**Screening crystals that contain boron by formation energy**

Which of 13 crystals that contain boron reaches a formation energy of −0.439 eV/atom, within 0.030 eV/atom? We answer by computing candidates in turn with PBEsol in GPAW.

The table gives the volume per atom of the candidates, taken from earlier calculations.

| candidate | structure | volume per atom (Å³) |
|---|---|---|
| AlGaB2As4 | Pmm2 | 18.369 |
| VCr3B3C | Amm2 | 8.175 |
| B4Sb2AsP | I-42m | 14.991 |
| MnFe4SiB2 | I4/mcm | 9.544 |
| V3B4 | Immm | 8.394 |
| FeCoB2 | Amm2 | 7.703 |
| VZn2BAs4 | I-4 | 19.428 |
| In2BAs3 | P3m1 | 23.119 |
| AlBSbAs | R3m | 20.499 |
| Al2B3As5 | Cm | 16.986 |
| FeNiB2 | Pmn2_1 | 7.734 |
| AlB2AsP2 | I-4m2 | 15.004 |
| WB4 | Immm | 8.459 |

Previous results on crystals that contain boron indicate that the formation energy is mostly higher where the volume per atom is larger. The search relies on this trend. We start with VZn2BAs4, which gives 0.092 eV/atom. The result is too high. We therefore pick a crystal with a smaller volume per atom: MnFe4SiB2, at 9.544 Å³. It gives −0.409 eV/atom. It matches −0.439 eV/atom within the tolerance. The search ends after two runs.